## Finding the biaxial strain in the (010) plane that gives In4NiAg6Au (Cm) a chosen strain normal to the plane

Task: find the biaxial strain in the (010) plane that brings the strain normal to the plane of In4NiAg6Au (Cm) to 1.2 %. The result may deviate by 0.2 %. We compute with PBEsol in VASP. The available settings are -2, -1, +1 and +2 %. No others can be used.

A run at +2 % comes first. It returns -2.1 %. The value so far is too low. We know that a crystal that is stretched in a plane usually gets thinner across it. The next setting is therefore +1 %. It gives -1.1 %. A straight line through the last two runs reaches the target at about -1.3 %. The nearest available setting is -1 %. It gives 1.1 %. This is within the tolerance. The search ends.